We sought the biaxial strain in the (0001) plane at which the density of Hf5CuSn3 (P6_3/mcm) reaches 11.537 g/cm³, within 0.030 g/cm³, using r2SCAN calculations in the unnamed code. The calculations are limited to -1, 0, +1 and +2 %.

We started at 0 % and obtained 11.887 g/cm³. So far the result is too high. It is known that stretching a crystal usually lowers its density. The search therefore moves to +2 %. There the value is 11.543 g/cm³. This lies within the tolerance of the target value. No further runs are needed.